At which thickness of a film with (100) faces does the ionisation energy of RbGeCl3 (P2_1/m) reach 6.341 eV? A deviation of 0.030 eV is allowed. The runs use PBEsol in GPAW. The settings at which a calculation may be performed are restricted to 5.5, 10.9, 16.4 and 21.9 Å.

At 16.4 Å, the first run yields 5.822 eV. The value is too low. With one run, the direction is open. A second run at 21.9 Å yields 5.792 eV. That step was in the wrong direction. So 10.9 Å, on the other side, is next. It gives 5.885 eV. The value moved toward the target. It did not reach it. A run at 5.5 Å, further in the same direction, gives 6.322 eV. The value is close enough to the target. No further runs are needed.